Mean nearest-neighbour distance of GaP (zinc blende) as a function of share of Ga replaced by In

For GaP (zinc blende), which share of Ga replaced by In gives a mean nearest-neighbour distance of 2.3640 Å, within 0.0100 Å? Each run is a PBEsol calculation in SIESTA 5.4.2. Runs can be made only at 0, 25, 50, 75 and 100 %. Settings in between cannot be run.

The search begins at 25 %, with a result of 2.4034 Å. The result exceeds the target. To find the direction, a second run is made at 50 %. Result: 2.4332 Å.

Wrong direction. So 0 %, on the other side, is next. Result: 2.3694 Å. The tolerance is met. The search stops here.